This search looks for the pressure at which the change in volume per atom of Mg2Sn (antifluorite) comes to -10.72 %, within 0.40 %, using SevenNet-l3i5 in SevenNet 0.13.0. Our setup supports runs at 2, 4, 6 and 8 GPa only.

The first run, at 8 GPa, gives -13.03 %. The first run uses a setting at the end of the available range and gives a value that is too low. Only settings on one side remain, so the next run uses 4 GPa, which gives -7.84 %. From a linear estimate on the last two points, the target lies at about 6.2 GPa. The run at the nearest setting, 6 GPa, gives -10.61 %. This value falls within the tolerance, and the search concludes.